We want the uniaxial strain along z that brings the volume per atom of SrTiO3 (cubic perovskite) to 11.66 Å³, give or take 0.02 Å³. Calculations with LDA, run in the unnamed code, are used to find it. For reference, the available settings are 0, +0.6, +1.2, +1.8, +2.4 and +3 %, and no others.

At 0 % the calculation returns 11.45 Å³. Because stretching a crystal usually gives it more volume, and the current value is too low, +0.6 % is the setting to try next. It gives 11.52 Å³. By a linear estimate the target sits at about +1.80 %, so the next run is at the nearest available setting, +1.8 %. Result: 11.66 Å³. That is near enough to 11.66 Å³. Search finished after three runs.